### Crystals that contain sulfur screened for a given density

This search went through 11 crystals that contain sulfur to find one with a density of 4.699 g/cm³, within 0.100 g/cm³, with the density obtained for each candidate in turn from vdW-DF3-opt2 calculations in Quantum ESPRESSO. The following table lists the mean atomic mass, already known for each candidate.

```
candidate          mean atomic mass (u)
GaCuS2 (I-42d)                     49.3
AlWS4 (Cmmm)                       56.5
ZrSeS (P1)                         67.4
ZnS (zinc blende)                  48.7
Nb2S5 (C2/m)                       49.4
Li2Ga2TeS3 (C2)                    47.1
GaAuS2 (I-42d)                     82.7
ZnAg2SiSe2S2 (C2)                  66.4
HfS2 (CdI2 type)                   80.9
ZnCu2SiSe2S2 (C2)                  55.3
ZnAu2SiSe2S2 (C2)                  88.7
```

For crystals that contain sulfur, earlier results had shown that the mean atomic mass and the density mostly rose together, with a higher mean atomic mass giving a higher density. We relied on this when choosing.

The calculation for the first candidate, Li2Ga2TeS3, gave 3.551 g/cm³. Since the value was too low, the next candidate had a higher mean atomic mass. This was ZnAg2SiSe2S2, with a mean atomic mass of 66.4 u, and it gave 4.950 g/cm³. Because the last result was too high, ZnCu2SiSe2S2, with a lower mean atomic mass of 55.3 u, was calculated next and gave 4.717 g/cm³. This was the crystal in question, found after three runs.